Matching a target minimum direct gap among crystals of the CdI2 type

Target: a minimum direct gap of 11.03 eV, within 0.20 eV. Candidates: 11 crystals of the CdI2 type. Method: G0W0@PBE in VASP, one calculation per candidate. The geometries come from an earlier relaxation with PBE+D3(BJ). The table below gives the known mean atomic mass of each candidate.

| candidate | mean atomic mass (u) |
|---|---|
| MgCl2 | 31.74 |
| MgF2 | 20.77 |
| ZrS2 | 51.78 |
| SiS2 | 30.74 |
| BaCl2 | 69.41 |
| SiSe2 | 62.01 |
| CdCl2 | 61.10 |
| BeCl2 | 26.64 |
| MgBr2 | 61.37 |
| HfS2 | 80.87 |
| MgI2 | 92.70 |

The choice is guided by a trend seen earlier for crystals of the CdI2 type: those with a higher mean atomic mass tend to have a smaller minimum direct gap. We start with HfS2. Its minimum direct gap comes out at 2.72 eV. That is too low, so a crystal with a lower mean atomic mass is next: BeCl2, whose mean atomic mass is 26.64 u. It gives 8.52 eV. Below target. Next is MgF2, chosen for its lower mean atomic mass (20.77 u), and it gives 11.03 eV. That matches 11.03 eV closely enough, so this crystal is the one.